At which strain along [100] under uniaxial stress does the mean nearest-neighbour distance of Zr2Hf3N5 (C2/m) reach 2.241 Å, within 0.001 Å? We answer this with calculations using r2SCAN in VASP 6.6.1. The calculations can be done only at -3, -2, -1 and 0 %.

The first setting tried is 0 %. It yields 2.244 Å.

So far the result is too high. Since stretching a crystal usually moves its atoms apart, we move to -2 %. The result is 2.238 Å.

By a straight line through the last two points, the target lies at about -1.0 %. We run at -1 %, the nearest setting. This gives 2.241 Å.

The result agrees with 2.241 Å within the tolerance. The search ends after three runs.